## Finding a wanted minimum direct gap among sheets that contain tellurium

Which of 14 sheets that contain tellurium has a minimum direct gap of 1.332 eV, to within 0.050 eV? We calculate the minimum direct gap one candidate at a time with PBE+D3(BJ) in GPAW.

The table below lists the mean nearest-neighbour distance of each candidate, taken from earlier calculations.

| candidate | form | mean nearest-neighbour distance (Å) |
|---|---|---|
| Sb4Te5Se | single layer | 2.986 |
| InTeI | 2 layers | 2.771 |
| MoTe2 | single layer | 2.714 |
| GaTe | parallel, Te over a hollow | 2.564 |
| GaInTe2 | turned 180°, Te over Ga | 2.691 |
| NaSbTeSe | 2 layers | 2.763 |
| Hf3TeSe5 | 2 layers | 2.684 |
| ZnPbTe2 | single layer | 2.760 |
| Sb2Te2Se | parallel, Se over a deeper Te | 2.946 |
| Al2TeSe | 3 layers | 2.549 |
| Bi2TeSe2 | parallel, Se over Te | 2.942 |
| BiSb5Te6Se3 | single layer | 2.976 |
| Sb2TeSe2 | turned 180°, Se over Te | 2.900 |
| ZnSnTe2 | single layer | 2.708 |

For sheets that contain tellurium, earlier results suggest that as the mean nearest-neighbour distance rises, the minimum direct gap tends to fall. That helps in choosing which candidate to try. The first candidate is GaInTe2, and its minimum direct gap comes out as 0.977 eV. That falls short. A crystal with a smaller mean nearest-neighbour distance is next, namely GaTe at 2.564 Å, giving 1.308 eV. The search ends here, since this crystal is the one sought.